Finding the right shear strain between [001] and [100] for the mean nearest-neighbour distance of NiRu (P4/mmm)

You wanted to know what shear strain between [001] and [100] brings the mean nearest-neighbour distance of NiRu (P4/mmm) to 2.528 Å, give or take 0.002 Å. I ran r2SCAN+rVV10 calculations in VASP 6.6.1 to find out. I should mention that I'm limited to 0, +1.5, +3 and +4.5 %, and runs at any other setting aren't possible.

I started at 0 %, which gave 2.568 Å. The first run used a setting at one end of the range, and its result was too high. That leaves only the settings on one side, so I tried +3 % next, which gave 2.541 Å. A linear estimate from the last two points puts the target at roughly +4.4 %, so the next run was at +4.5 %, the closest available setting, giving 2.528 Å. That falls within the tolerance, so no further runs were needed.

The table below gathers all of those runs, in the order they were made.

| strain (%) | mean nearest-neighbour distance (Å) |
|---|---|
| 0 | 2.568 |
| 3 | 2.541 |
| 4.5 | 2.528 |